This search looks for the share of Cd replaced by Zn at which the electronic permittivity of CdCN2 (R-3m) equals 4.950, to within 0.020. All runs are done with PBEsol in the unnamed plane-wave code. A run can be set up at 0, 33.3, 66.7 and 100 %, but not at any other setting.

A first run at 33.3 % gives 4.764. The value is too low. With only one run the direction is unknown, so the next run is at 100 %. It gives 5.023.

Drawing a straight line through the last two results puts the target near 81 %. The next run is at 66.7 %, the nearest setting available, and gives 4.899. Among the available settings, none hits the target. The results for 66.7 % and 100 % bracket 4.950, and these two settings are neighbours. The better of them is 66.7 %, with 4.899. By linear interpolation, the target would be reached at roughly 80 %.

For reference, the runs described so far are listed below in their original order.

| share replaced (%) | electronic relative permittivity |
|---|---|
| 33.3 | 4.764 |
| 100 | 5.023 |
| 66.7 | 4.899 |